Among 9 crystals that contain lithium, we seek one with a shear modulus of 15 GPa within 1 GPa. The shear modulus is calculated for one candidate at a time with SevenNet-0 in SevenNet. The mean nearest-neighbour distance of each candidate, known from earlier calculations, is listed below.

```
candidate                  mean nearest-neighbour distance (Å)
Li2Ga2TeS3 (C2)                                          2.385
Li2Pd4BiAsO8 (P4mm)                                      1.994
LiCdF3 (cubic perovskite)                                2.390
Li2Ga2TeSe3 (C2)                                         2.502
Li3Y (Fm-3m)                                             3.133
LiZn5O3F5 (R3m)                                          2.013
Li2VAlO4 (P2/m)                                          2.011
LiErAg2 (P4/mmm)                                         3.019
Li2CuAuO2 (Fmmm)                                         1.940
```

Within crystals that contain lithium, a larger mean nearest-neighbour distance has mostly been found together with a lower shear modulus in previous results, and this observation informs which candidate is examined next.

The initial candidate, Li2CuAuO2, returns a shear modulus of 28 GPa.

The result being too high, the search proceeds to Li2Ga2TeSe3, whose mean nearest-neighbour distance of 2.502 Å is larger. It returns 12 GPa.

The linear estimate based on the preceding two results gives a mean nearest-neighbour distance of roughly 2.397 Å. We therefore calculate LiCdF3 (2.390 Å), the closest remaining candidate, and obtain 14 GPa.

With this result, the desired crystal has been found after three runs in total.